For CaAl2O4 (P2_1/m), the thickness of a film with (010) faces is adjusted until the mean nearest-neighbour distance comes to 1.9302 Å, within 0.0008 Å. The mean nearest-neighbour distance is calculated with r2SCAN in VASP. Runs are available only at 3.8, 5.7, 7.5 and 9.4 Å.

Run one is at 5.7 Å and gives 1.9262 Å. This lies below the target. A single run cannot show the trend, so the next run is at 7.5 Å. The result is 1.9306 Å. This value lies close enough to the target of 1.9302 Å. The search is complete.